The question was at which thickness of a film with (110) faces the band gap of MgO (rock salt) would reach 2.119 eV, within 0.006 eV. Calculations with PBE+D3(BJ) in VASP were used to answer it. The atomic positions and cells had been relaxed with PBE before the present calculations were made. Calculations could be performed at 4.5, 10.5, 16.5 and 22.5 Å, and at these settings alone.

At 10.5 Å, the first calculation yielded 2.015 eV. As the result lay below the target and the direction was not yet known, a second run was made at 16.5 Å. This gave 2.099 eV. The previous step had fallen short of the target while going in the right direction, so 22.5 Å was taken next. It gave 2.115 eV. This lay within the tolerance of the target, and the search ended there after three runs.